To find the biaxial strain in the (001) plane at which HfN (zinc blende) attains a mean nearest-neighbour distance of 2.1369 Å, within 0.0020 Å, we performed a series of PBE calculations with CP2K 2026.2. Since runs are possible only at -2.4, -1.2, 0, +1.2 and +2.4 %, the answer is restricted to these values.

At 0 %, the initial run gives 2.1182 Å.

It is known that stretching a crystal usually moves its atoms apart. As the current result was too low, this pointed to +2.4 % as the next setting, and the run there gave 2.1365 Å. The result is thus within the tolerance, and the search concluded after two runs in total.